**The density of crystals that contain iridium and the search for a match**

We want a crystal with a density of 7.263 g/cm³, to within 0.400 g/cm³, from a list of 11 crystals that contain iridium. The calculations, with LDA in the unnamed plane-wave code, go one candidate at a time. Each candidate comes with a known mean atomic mass, as listed here.

| candidate | structure | mean atomic mass (u) |
|---|---|---|
| Ba2IrO4 | I4/mmm | 75.8 |
| CoIr3C | P4/mmm | 129.5 |
| Sr6MgCdIr2O12 | R32 | 56.3 |
| PdIrSiGe | Pm | 99.8 |
| NiIr | R-3m | 125.5 |
| Al2Ir | P4/mmm | 82.1 |
| V3IrO8 | P2/m | 39.4 |
| Ti3IrSi4 | Pm | 56.0 |
| Pd2Ir2SiGe | P-6m2 | 116.3 |
| Mn3Cr3Ir2 | P-6m2 | 88.2 |
| Al2CuIr | Cmmm | 77.4 |

In earlier results for crystals that contain iridium, the mean atomic mass and the density have mostly risen together, so that a higher mean atomic mass meant a higher density. The search follows this trend. The calculation for Ba2IrO4, the first candidate, gives 8.669 g/cm³. The result is above the target. Turning to a crystal with a lower mean atomic mass, we pick Ti3IrSi4 (56.0 u) and get 6.739 g/cm³. Following a straight line through the latest pair of results gives a mean atomic mass of about 61.4 u. At 56.3 u, Sr6MgCdIr2O12 is the closest candidate left, and it gives 7.096 g/cm³. The value now falls within the accepted range around the target, so this is the crystal the search was after.